### Tuning the density of GaNi5P (P4/mmm) by biaxial strain in the (100) plane

This experiment determines, with HSE12 in the unnamed plane-wave code, the biaxial strain in the (100) plane at which GaNi5P (P4/mmm) has a density within 0.010 g/cm³ of 8.267 g/cm³. The protocol allows calculations at -1.6, -0.8, 0, +0.8 and +1.6 % and at no intermediate or further settings.

Run 1, at 0 %, gives 8.391 g/cm³. The current result is too high. It is known that stretching a crystal usually lowers its density, so the search moves to +1.6 %, where the value is 8.267 g/cm³. This is within the tolerance, and the search ends.